This search runs through 10 crystals of space group P3m1 that contain arsenic one by one. It stops at a maximum zone-centre phonon frequency without LO shift of 371.4 cm⁻¹, within 10.0 cm⁻¹. All calculations use r2SCAN in the unnamed plane-wave code.

The bulk modulus of every candidate is known from earlier calculations. It is listed below.

| candidate | bulk modulus (GPa) |
|---|---|
| GaIn5SbAs5 | 55.24 |
| In4SbAs2P | 54.75 |
| Ga4SbAs2P | 67.89 |
| Al5GaAs3N3 | 108.36 |
| AlGa2AsP2 | 83.54 |
| Al3GaIn2As6 | 67.87 |
| AlGa2In3As6 | 63.74 |
| GaAlAs2 | 74.08 |
| Al3SbAs2 | 67.10 |
| AlGaBAs3 | 84.67 |

Earlier results cover crystals of space group P3m1 that contain arsenic. In these, the maximum zone-centre phonon frequency without LO shift is mostly higher where the bulk modulus is higher. The search uses this as a guide.

AlGaBAs3 is calculated first. It gives 632.4 cm⁻¹. Too high. GaIn5SbAs5, with a lower bulk modulus of 55.24 GPa, comes next. It yields 241.1 cm⁻¹. Linear estimate for the bulk modulus: about 65.04 GPa. Nearest remaining candidate: AlGa2In3As6, at 63.74 GPa. Result: 360.0 cm⁻¹. A straight line through the last two results points to a bulk modulus of roughly 64.55 GPa. Among those left, Al3SbAs2 is nearest with 67.10 GPa. Its result is 374.1 cm⁻¹. This crystal meets the target of 371.4 cm⁻¹. The search stops.